**Finding a crystal with a given maximum atomic spin moment among crystals that contain iodine**

PBE+D3(BJ) calculations in GPAW, done one candidate at a time, are used to find which of 13 crystals that contain iodine has a maximum atomic spin moment within 0.100 μB of 0.984 μB. The mean nearest-neighbour distance of each candidate is known from earlier calculations and is listed in the table below.

<table>
<tr><th>candidate</th><th>mean nearest-neighbour distance (Å)</th></tr>
<tr><td>Ti2I2BrCl3 (Pm)</td><td>2.513</td></tr>
<tr><td>CrI2 (Cmc2_1)</td><td>2.746</td></tr>
<tr><td>TiNbI8 (C2)</td><td>2.691</td></tr>
<tr><td>NiICl (R3m)</td><td>2.538</td></tr>
<tr><td>VAlAs2I2 (Amm2)</td><td>2.680</td></tr>
<tr><td>OsI2Br2 (Cmmm)</td><td>2.550</td></tr>
<tr><td>VI2 (CdI2 type)</td><td>2.818</td></tr>
<tr><td>MnI2 (P4/mmm)</td><td>2.732</td></tr>
<tr><td>VBi2SbI2 (P-6m2)</td><td>3.034</td></tr>
<tr><td>OsI2F2 (Cmmm)</td><td>2.227</td></tr>
<tr><td>MgCuPI (R3m)</td><td>2.545</td></tr>
<tr><td>Ti2I3Cl3 (Pm)</td><td>2.541</td></tr>
<tr><td>Ti2IBr2Cl3 (Pm)</td><td>2.486</td></tr>
</table>

Among crystals that contain iodine, a larger mean nearest-neighbour distance has mostly gone with a larger maximum atomic spin moment in earlier results. This guides which candidate to try next. We start with Ti2IBr2Cl3, which gives 0.107 μB. The result lies below the target, so we pick OsI2Br2, whose mean nearest-neighbour distance of 2.550 Å is larger. Its result is 0.483 μB. A linear estimate from the last two results places the target near a mean nearest-neighbour distance of 2.635 Å. The nearest remaining candidate is VAlAs2I2 (2.680 Å), which yields 2.248 μB. After three runs, we stop the search without having found the crystal we were looking for. The rule we followed, together with the values obtained so far, places the wanted mean nearest-neighbour distance between 2.550 Å and 2.680 Å. No candidate left on the list lies in that interval. The nearest value we obtained was 0.483 μB, for OsI2Br2.